Looking among crystals of space group C2/m for one with the wanted mean nearest-neighbour distance

Which of these 11 crystals of space group C2/m has a mean nearest-neighbour distance of 2.9648 Å, within 0.0200 Å? To find out, I calculate the mean nearest-neighbour distance for one candidate at a time with MACE-MPA-0 in MACE.

The table below gives the known mean atomic mass of each candidate.

```
candidate    mean atomic mass (u)
Zr2Ti2NbN5                   44.1
ZnCd2O3                      56.4
Al2Ga3Fe5                    54.2
Co2Ni3Cu                     59.6
TiPtSn2Se8                   92.7
NbCuS3                       50.5
Ta2Zn2O7                     55.0
Na2Cu2TeO6                   36.1
Sr4TaRhO8                    54.5
ScHf3Al2Ga2                  96.7
MgZnO2                       30.4
```

Among crystals of space group C2/m, a higher mean atomic mass has mostly gone with a larger mean nearest-neighbour distance in earlier results. That helped decide which candidate to try.

The first calculation, for Zr2Ti2NbN5, gave 2.1681 Å. That is too low, so the next candidate has a higher mean atomic mass: ScHf3Al2Ga2, with 96.7 u. It gave 2.9513 Å. Since that is close enough to 2.9648 Å, this crystal is the one the search was meant to find, and the search ends after two runs.